The task is to find which of 10 crystals that contain magnesium has a band gap of 3.54 eV, give or take 0.10 eV. Each candidate is calculated in turn with LDA, using CP2K 2026.2. For each of the candidates, the mean nearest-neighbour distance is known from previous calculations:

```
candidate	structure	mean nearest-neighbour distance (Å)
Mg2MnIn	Heusler	2.9187
MgGaCu2	I-4m2	2.6385
Mg3H4Se5	P-3m1	1.8929
MgTiO3	C2/m	1.8404
Mg4P2Se	P4/mmm	2.6230
MgCd3HgS5	R3m	2.4927
MgSnO3	R32	2.0227
Mg4Se3S	Pm-3m	2.6894
Mg3Bi2	Pn-3m	2.9236
MgSiAs2	Pna2_1	2.3950
```

For crystals that contain magnesium, earlier results suggest a useful rule: where the mean nearest-neighbour distance is larger, the band gap is mostly smaller. This helps decide which candidate to try.

The calculation for Mg3H4Se5, the first candidate, gives 2.27 eV. The last result lies below the target, which calls for a smaller mean nearest-neighbour distance. The candidate MgTiO3, at 1.8404 Å, yields 3.58 eV. This result is within the tolerance, and so this crystal is the answer to the search.